Which of 12 crystals of space group R3m had a minimum direct gap of 0.6 eV, within 0.1 eV? To find out, we calculated the minimum direct gap of one candidate at a time, using PBEsol in VASP 6.6.1.

The following table shows the mean nearest-neighbour distance for each candidate, taken from earlier calculations.

| candidate | mean nearest-neighbour distance (Å) |
|---|---|
| MgAlGa3CdSe8 | 2.572 |
| ZrGe2SnO6 | 2.001 |
| KIO3 | 2.054 |
| Mg4Zn3O7 | 2.111 |
| Zn3HgPbS5 | 2.403 |
| ScAl2Ga2N5 | 1.933 |
| Zn4Te3Se | 2.556 |
| GePbTeS | 2.846 |
| Al4InSb2As3 | 2.538 |
| Ga3AlN4 | 1.924 |
| KNbS3 | 2.498 |
| VCoNiSi3 | 2.311 |

Among crystals of space group R3m, a larger mean nearest-neighbour distance had mostly gone together with a smaller minimum direct gap in earlier results. This pattern helped us decide which candidate to try.

Our first calculation was for Mg4Zn3O7, which gave 2.3 eV.

The last value was too high, so we looked for a larger mean nearest-neighbour distance. With 2.556 Å, Zn4Te3Se fit, and it gave 0.6 eV.

Since this matched the target of 0.6 eV closely enough, we had found the crystal we wanted.